The question considered here is which of 9 films with (100) faces reaches an ionisation energy of 5.7 eV to within 0.2 eV. Calculations in VASP 6.6.1 with r2SCAN address it, candidate by candidate.

For each candidate, the mean nearest-neighbour distance has been determined in previous calculations, as summarised in the table below.

```
candidate       crystal structure    film  mean nearest-neighbour distance (Å)
NaCuSe(100)                P4/nmm   8.1 Å                               2.5418
SiO2(100)                  rutile  12.6 Å                               1.7393
Mg4ZnO5(100)                 C2/m  17.2 Å                               2.0206
Pb5SeS4(100)                 C2/m   6.2 Å                               2.7274
Sr2ZrTiO6(100)               I4/m   5.6 Å                               2.0157
Ga2In3P5(100)               I-4m2   8.0 Å                               2.4335
Al2InSb3(100)                Imm2   4.4 Å                               2.6535
HfGeO4(100)                  Cmmm  12.9 Å                               1.9008
Ga2Te5(100)                  I4/m  11.8 Å                               2.6679
```

For films with (100) faces, previous results suggest that the mean nearest-neighbour distance and the ionisation energy tend to move in opposite directions: those with a larger mean nearest-neighbour distance mostly have a lower ionisation energy. This serves as a guide in the present search. For Mg4ZnO5(100), the first crystal considered, the ionisation energy comes out as 4.4 eV. The result is below the target, which points to a crystal with a smaller mean nearest-neighbour distance. For SiO2(100), with a mean nearest-neighbour distance of 1.7393 Å, the value obtained is 9.0 eV. A linear estimate from the last two results puts the target near a mean nearest-neighbour distance of 1.9411 Å. The closest remaining candidate is HfGeO4(100) (1.9008 Å), which yields 8.2 eV. This value is too high, so a crystal with a larger mean nearest-neighbour distance is considered next: Sr2ZrTiO6(100), whose mean nearest-neighbour distance is 2.0157 Å. It gives 5.6 eV. The deviation from the target lies within the tolerance. This crystal is accordingly the one sought, found after four runs.